Our task is to find the strain along [010] under uniaxial stress at which FeCuPt2 (Pmmm) has a transverse strain of -0.42 %, within 0.09 %. Calculations with CHGNet 0.3.0, run in the chgnet package, will answer it. The choice is restricted to -2, -1, +1 and +2 %, since these are the only settings at which a run can be made.

The first run, at -2 %, gives 0.90 %. So far the value is too high. Physics gives a clear hint here: a crystal that is stretched in one direction usually shrinks across it. Following that hint, we move to -1 % and obtain 0.44 %. A linear estimate from the last two runs puts the target near +0.9 %. The nearest setting we can use is +1 %, and it gives -0.43 %. This meets the tolerance, and no further runs are needed.